### How to find the biaxial strain in the (110) plane that gives PbSe (rock salt) a wanted density

Using PBEsol in the unnamed plane-wave code, we calculate the density of PbSe (rock salt) at several settings of the biaxial strain in the (110) plane, looking for the one that gives 8.637 g/cm³ within 0.030 g/cm³. Runs are available at -2.4, -1.2, 0, +1.2 and +2.4 % and at no other settings.

To begin, we try -1.2 %. The result is 8.495 g/cm³. A value that is too low can be corrected with some basic physics: stretching a crystal usually lowers its density. So we move to -2.4 %. This gives 8.626 g/cm³. We are now close enough to the target of 8.637 g/cm³, and the search is complete after two runs.